We look for the crystal among 13 crystals that contain aluminium whose maximum atomic spin moment is 7.0 μB, within 0.2 μB, and calculate the maximum atomic spin moment of one candidate at a time with PBE+U in VASP 6.6.1. For each candidate, earlier calculations already provide the volume per atom. The following table summarises these values.

| candidate | structure | volume per atom (Å³) |
|---|---|---|
| Al4CoO7 | C2/c | 11.66 |
| AlInNi2O5 | P6_3/mmc | 11.49 |
| Eu2TaAlO6 | Fm-3m | 12.14 |
| Al2Ni2Bi2O9 | Pbam | 12.74 |
| Ba2AlCoO5 | Imma | 14.04 |
| EuAl10Fe2 | Cmcm | 15.98 |
| GdAlFe4 | P6/mmm | 15.06 |
| EuZn2AlPd2 | P6/mmm | 18.75 |
| Gd2Al5Ga2Ag | P4mm | 20.30 |
| Eu2Al10Os3 | P4/mbm | 17.73 |
| MnAlAgF6 | P4_2nm | 13.45 |
| AlInCo4O7 | P6_3/mmc | 11.92 |
| LaMnAlO5 | P3_1 | 13.95 |

The choice follows a trend from earlier results for crystals that contain aluminium: those with a larger volume per atom mostly have a larger maximum atomic spin moment. The first candidate is AlInCo4O7, and its maximum atomic spin moment is 2.7 μB. Since the value is too low, the search moves to Eu2Al10Os3, whose volume per atom is larger at 17.73 Å³. Its result is 6.7 μB. The last two results, joined by a straight line, reach the target at a volume per atom of about 18.17 Å³. Next comes EuZn2AlPd2, the closest left at 18.75 Å³, which gives 6.7 μB. To raise the result, the next candidate is Gd2Al5Ga2Ag, whose volume per atom of 20.30 Å³ is larger. It gives 6.9 μB. This meets the target of 7.0 μB, so this crystal is the one sought.